We search 8 crystals that contain boron for an effective electron mass of 0.5 mₑ, within 0.1 mₑ, and calculate the effective electron mass for one candidate at a time with optB86b-vdW in VASP.

The table below lists the minimum direct gap for each candidate, taken from earlier calculations.

```
candidate  structure  minimum direct gap (eV)
AlBSbP          P3m1                    1.132
AlBN2           P3m1                    5.038
GaBSbAs          R3m                    0.741
GaBPN          P-6m2                    0.881
AlB2N3         I-4m2                    3.640
B2PN           P-6m2                    0.503
InBPN          P-6m2                    0.859
AlBPN          P-6m2                    0.834
```

For crystals that contain boron, earlier results link a larger minimum direct gap to a larger effective electron mass in most cases, and this guides the choice.

The search opens with AlBSbP, which gives 0.3 mₑ. The value falls short of the target. We therefore try AlB2N3, which has a larger minimum direct gap of 3.640 eV, and obtain 0.4 mₑ. At 0.4 mₑ, AlB2N3 matches the target of 0.5 mₑ within the tolerance. In all, we make two runs.